**Search over pressure for a target density in TiTaN2 (P-6m2)**

Sought here is the pressure at which TiTaN2 (P-6m2) attains a density of 10.71 g/cm³, within 0.01 g/cm³, as calculated with PET-MAD-S 1.6 in UPET. Calculations can only be run at 0, 2, 4 and 8 GPa.

Starting at 4 GPa, the calculation yields 10.78 g/cm³.

Because pressure raises the density, a value that is too high calls for a move toward 2 GPa. The run there gives 10.70 g/cm³.

With this, the search is complete after two runs.